Exercise: which of 13 point defects in crystals that contain silicon has a maximum gap near the Fermi level of 5.66 eV, within 0.20 eV? The maximum gap near the Fermi level is calculated with HSE06 in the unnamed plane-wave code, one candidate at a time.

Below, distance to the site's neighbours for each candidate, taken from earlier calculations.

| candidate | crystal structure | defect | mean distance to neighbours (Å) |
|---|---|---|---|
| Ba3SiO5 | I4/mcm | Se-doped, cell of 36 atoms | 2.235 |
| ZnAg2SiS4 | Pc | Ge-doped, cell of 32 atoms | 2.224 |
| ZnSiO3 | R-3 | 7.14% Sn | 2.010 |
| Si2N2O | Cmc2_1 | 8.33% Sb | 2.426 |
| MgCu2SiSe4 | Pmn2_1 | Cl-doped, cell of 32 atoms | 2.600 |
| HfSiO4 | I4_1/amd | Ba-doped, cell of 48 atoms | 2.461 |
| CdSiP2 | I-42d | Bi-doped, cell of 40 atoms | 2.760 |
| CaSiO3 | cubic perovskite | S-doped, cell of 40 atoms | 2.095 |
| SiN2 | Pa-3 | Cl-doped, cell of 48 atoms | 2.068 |
| BaSi2 | P4_332 | In-doped, cell of 24 atoms | 2.639 |
| ZnCdSi2As4 | I-4 | Hg-doped, cell of 64 atoms | 2.630 |
| ScSiSe3 | – | Tl-doped, sheet, cell of 40 atoms | 2.628 |
| Cu2HgSiTe4 | I-42m | As-doped, cell of 32 atoms | 2.425 |

For point defects in crystals that contain silicon, earlier results show that those with a larger distance to the site's neighbours mostly have a smaller maximum gap near the Fermi level, so the choice follows distance to the site's neighbours.

The first candidate is Ge-doped ZnAg2SiS4, with a maximum gap near the Fermi level of 2.75 eV.

Too low, so the next pick has a smaller distance to the site's neighbours: ZnSiO3 with 7.14% Sn, 2.010 Å, giving 5.56 eV.

The search ends here: this crystal is the one sought, after two runs.